This example shows how to search for the strain along [0001] under uniaxial stress that brings the uniaxial stress of Sb2TeSe2 (R-3m) to -0.732 GPa, within 0.070 GPa. Each run is an rVV10 calculation in VASP. Each calculation has to use one of the settings listed here: -2, -1, +1 and +2 %.

A first run at +2 % returns 0.635 GPa. At the moment the value is too high. It helps to recall that more stretching needs more tensile stress. Following this, we choose -1 %, and the result is -0.357 GPa. A linear estimate from the last two runs points to about -2.1 %. The nearest setting we can use is -2 %, and it gives -0.739 GPa. This is within the tolerance, so the search ends here.